# Screening crystals of three elements by density

The search covers 10 crystals of three elements and seeks a density of 3.3 g/cm³, within 0.2 g/cm³, using SevenNet-0 in SevenNet for one candidate after another.

The table below gives the known mean atomic mass for all candidates.

| candidate | mean atomic mass (u) |
|---|---|
| Hf3VO8 (P-4m2) | 59.53 |
| SiCO4 (P2_1) | 17.35 |
| CrPdSb2 (P-3m1) | 100.48 |
| Mg6ZnSn (P4/mmm) | 41.24 |
| LiTaO3 (R-3) | 47.18 |
| Pt6SiGe2 (P-6) | 149.31 |
| AlInCu (half-Heusler) | 68.45 |
| MnNiAs (half-Heusler) | 62.85 |
| V6GaGe (Pm-3) | 56.00 |
| ZnGeAs2 (P-4m2) | 71.96 |

Earlier results for crystals of three elements show that those with a higher mean atomic mass mostly have a higher density. This guides the choice of candidates.

1. The search starts with MnNiAs, whose density comes out at 7.2 g/cm³.
2. Too high. A candidate with a lower mean atomic mass follows, namely SiCO4 at 17.35 u, and yields 2.6 g/cm³.
3. The value is too low, so Mg6ZnSn, with a higher mean atomic mass of 41.24 u, comes next and gives 3.2 g/cm³.

With this match, the search concludes after three runs.